The aim is a crystal among 13 crystals that contain germanium whose formation energy is -2.0149 eV/atom, within 0.0800 eV/atom. The formation energy is obtained with PBEsol in VASP for one candidate after another.

Earlier calculations give the volume per atom for every candidate, as listed below.

```
candidate       structure  volume per atom (Å³)
MgMnGe             P4/nmm                 15.73
Al2Pt9Ge            P-3m1                 14.66
Hf3Si6Ge3N16           P1                 12.29
CoNi2PtSi2Ge2          Pm                 13.15
Ni3Pt2Si3Ge2         P3m1                 15.02
Sr2Au3PdGe4    I2_12_12_1                 20.56
Ru4GeSn3               R3                 16.23
Si4Ge2SnC3          I-4m2                 15.16
HfTiGe2O6          P4/mmm                 12.39
Ge3Sn2TeSe2S2          Cm                 24.38
NiPdIr2SiGe3           Pm                 14.69
Ti2TaPd3Si2Ge          Pm                 14.82
Mg2GeH2O5            Imm2                 12.31
```

For crystals that contain germanium, earlier results link the volume per atom to the formation energy: where the volume per atom is larger, the formation energy is mostly higher. The choice of candidates follows this. First, NiPdIr2SiGe3 is calculated: -0.4759 eV/atom. Too high, so the search moves to a smaller volume per atom. Mg2GeH2O5, with 12.31 Å³, gives -1.9797 eV/atom. This is the crystal that was looked for, and the search ends.